Searching crystals of two elements for a wanted elastic constant C11

We search 9 crystals of two elements for one with an elastic constant C11 of 79.1 GPa, allowing 10.0 GPa either way. Each candidate is calculated on its own, with AM05 in VASP 6.6.1. Here is the volume per atom for each candidate, as found in earlier calculations:

```
candidate             volume per atom (Å³)
ThNi2 (cubic Laves)                   15.6
AlIr (CsCl type)                      13.3
CdS (wurtzite)                        25.1
SnC (zinc blende)                     15.9
GaP (wurtzite)                        20.1
GaSb (zinc blende)                    28.7
HfOs (CsCl type)                      16.6
ScGa3 (Cu3Au type)                    16.6
Mg2Pb (antifluorite)                  27.1
```

To choose well, we use what earlier results show for crystals of two elements, namely that a larger volume per atom mostly comes with a lower elastic constant C11.

The first candidate is GaP, which gives 160.7 GPa. That is too high, so next we try a crystal with a larger volume per atom: CdS, whose volume per atom is 25.1 Å³. It gives 85.1 GPa. That is the crystal we wanted. The search ends here.